Our task is to find, among 10 crystals that contain magnesium, a crystal whose formation energy is -0.39 eV/atom, within 0.06 eV/atom. We use MACE-MPA-0 in MACE 0.3.16 and calculate one candidate after another. Earlier calculations give us the volume per atom of every candidate, listed here:

| candidate | structure | volume per atom (Å³) |
|---|---|---|
| MgPd4O8 | R-3m | 12.96 |
| BaMgSi | P4/nmm | 28.59 |
| Mg3Zn5S8 | Pm | 21.32 |
| MgZn4CdO6 | P3 | 13.02 |
| Mg2ZnCuO4 | Pm | 12.72 |
| BaSrCaMgSi2O8 | P3m1 | 13.21 |
| Mg3Zn2O5 | I4/mmm | 9.89 |
| Mg2AlAgS4 | I-42m | 22.40 |
| Mg2ZnGeO4 | Amm2 | 13.94 |
| MgCuO2 | P2_1/m | 10.46 |

Earlier results for crystals that contain magnesium show that those with a larger volume per atom mostly have a higher formation energy. We use this to guide our choice. We begin with MgZn4CdO6, and the result is -1.69 eV/atom. The value is below the target. We move to a larger volume per atom and pick Mg2AlAgS4, with 22.40 Å³, which gives -1.10 eV/atom. To bring the value up, we go to a crystal with a larger volume per atom: BaMgSi, at 28.59 Å³. This gives -0.39 eV/atom. That is the crystal we wanted. The search ends here.